Sought: the biaxial strain in the (0001) plane at which Si7SnC8 (P3m1) has a density of 4.051 g/cm³, within 0.020 g/cm³. Calculations with r2SCAN in the unnamed plane-wave code. Of all settings, only -2.4, -1.2, 0, +1.2 and +2.4 % can be used for runs.

At 0 % the value is 3.880 g/cm³. The value so far is too low. Since stretching a crystal usually lowers its density, the next setting is −1.2 %, which gives 3.965 g/cm³. By a straight line through the last two runs, the target lies at about −2.4 %. Run at −2.4 %, the nearest available: 4.053 g/cm³. The search is complete after three runs, as this result lies within tolerance.